## Finding the biaxial strain in its plane at which Bi2Se3 (single layer) reaches a wanted mean nearest-neighbour distance

Problem: at which biaxial strain in its plane does the mean nearest-neighbour distance of Bi2Se3 (single layer) reach 2.942 Å, within 0.001 Å? I answer this with PBE calculations in VASP 6.6.1. I can only carry out calculations at 0, +1, +2 and +3 % and at no other setting.

A first run at 0 % yields 2.924 Å.

+2 % is the next setting I try, because the value is too low and stretching a crystal usually moves its atoms apart. It yields 2.942 Å. The result lies within the tolerance, and I end the search.